## The minimum direct gap of W2TeSe2S (P3m1) as a function of biaxial strain in the (0001) plane

Calculations with LDA in GPAW are used to find the biaxial strain in the (0001) plane at which the minimum direct gap of W2TeSe2S (P3m1) comes to 0.805 eV, to within 0.020 eV. All calculations used structures that had previously been relaxed with HSE06+D3. Calculations are available only at -0.8, 0, +0.8 and +1.6 %.

At 0 %, the starting point, the calculation gives 0.907 eV. Since the result exceeds the target and the direction of the dependence is not yet known, a further run follows at +0.8 %. The result there is 0.799 eV. With this result inside the tolerance, the search is complete after two runs.